This section finds the biaxial strain in the (001) plane at which FeCoNiPt (Pmmm) has a Fermi velocity of 3.424 ×10⁵ m/s, within 0.010 ×10⁵ m/s. The runs use PBEsol in VASP. Before these calculations, the structures were relaxed with PBE. Values can be obtained at -2, -1, 0, +1 and +2 %, but not in between.

The search starts at +1 %. This gives 3.492 ×10⁵ m/s. This is too high. One run does not show which way to go. So a second run is made at -1 %. It gives 3.608 ×10⁵ m/s. A straight line through the last two runs reaches the target at about +2.2 %. The nearest setting available is +2 %. It gives 3.419 ×10⁵ m/s. That is within the tolerance, so no further run is needed.